The task was to find the biaxial strain in the (001) plane at which the density of CrWB8 (C2/m) reached 6.448 g/cm³, within 0.020 g/cm³. This was determined with PBE calculations in VASP. Only the settings 0, +1.2, +2.4 and +3.6 % were available for runs.

The search started at +3.6 %, which gave 6.282 g/cm³. The last result was too low. The next setting, +2.4 %, was chosen on the side indicated by the fact that stretching a crystal usually lowers its density. It gave 6.400 g/cm³. The change was in the right direction but too small. A run further on, at +1.2 %, gave 6.522 g/cm³. The search ended without a match. +1.2 % and +2.4 % were adjacent settings whose results bracketed 6.448 g/cm³, yet both fell outside the tolerance. +2.4 % came closest at 6.400 g/cm³, and a straight line between the two results reached the target at roughly +1.9 %.